**Which of the point defects in crystals that contain silicon has the wanted maximum gap near the Fermi level**

We look for a crystal among 15 point defects in crystals that contain silicon with a maximum gap near the Fermi level of 1.682 eV. A deviation of up to 0.060 eV is accepted. Each candidate is calculated separately with GPAW at the r2SCAN level. For each candidate, the distance to the site's neighbours is known from earlier calculations. The table lists these values.

| candidate | crystal structure | defect | mean distance to neighbours (Å) |
|---|---|---|---|
| Si2PbC3 | P6_3mc | N-doped, cell of 36 atoms | 1.724 |
| SiGe2 | P3m1 | 8.33% Ga | 2.435 |
| SiGe3 | P3m1 | Al-doped, cell of 36 atoms | 2.454 |
| Si3Ge4Sn | P-43m | Al-doped, cell of 32 atoms | 2.443 |
| Si4SnC5 | P3m1 | In-doped, cell of 40 atoms | 2.130 |
| SiC | zinc blende | B-doped, cell of 32 atoms | 1.755 |
| Si5GeSn2 | P-42m | In-doped, cell of 32 atoms | 2.582 |
| Si3N4 | I-43d | C-doped, cell of 28 atoms | 1.825 |
| Si4Ge | Cm | Mg-doped, cell of 30 atoms | 2.573 |
| Si7SnC8 | Pm | 12.5% N | 1.919 |
| Si3Ge2Sn | P3m1 | Sb-doped, cell of 24 atoms | 2.606 |
| Si5Sn | P3m1 | Bi-doped, cell of 24 atoms | 2.644 |
| Ge2SiN4 | P2_1/m | 12.5% O | 1.907 |
| Si2GeN4 | spinel | S-doped, cell of 28 atoms | 2.224 |
| Si11Ge | Pmm2 | As-doped, cell of 24 atoms | 2.438 |

For point defects in crystals that contain silicon, earlier results link distance to the site's neighbours and maximum gap near the Fermi level. As the distance to the site's neighbours rises, the maximum gap near the Fermi level usually falls. The choice follows that link.

The first candidate is Bi-doped Si5Sn. Its maximum gap near the Fermi level comes out as 0.217 eV.

This is too low. So we pick a crystal with a smaller distance to the site's neighbours: Ge2SiN4 with 12.5% O, at 1.907 Å. It gives 1.813 eV.

Drawing a straight line through the last two results gives a distance to the site's neighbours of about 1.967 Å. We pick Si7SnC8 with 12.5% N, whose distance to the site's neighbours of 1.919 Å is closest. It gives 1.694 eV.

This crystal meets the target of 1.682 eV within the tolerance. We stop here, after three runs.